**Adjusting the mean nearest-neighbour distance of Pb2SeS (R-3m) by shear strain between [1-100] and [0001]**

Using RPBE in SIESTA, we look for the shear strain between [1-100] and [0001] at which Pb2SeS (R-3m) reaches a mean nearest-neighbour distance of 3.06 Å, allowing a deviation of 0.01 Å. It is worth keeping in mind that the runs are limited to a fixed set of settings, namely 0, +1.5, +3 and +4.5 %.

At 0 %, the starting point, the result is 3.08 Å.
Since the first run, made at the end of the range, gave a value that was too high, every setting that could lower it lies on the same side. We take +1.5 % next and find 3.06 Å.
Since this lies within the tolerance, no further runs are needed. In total the search took two runs.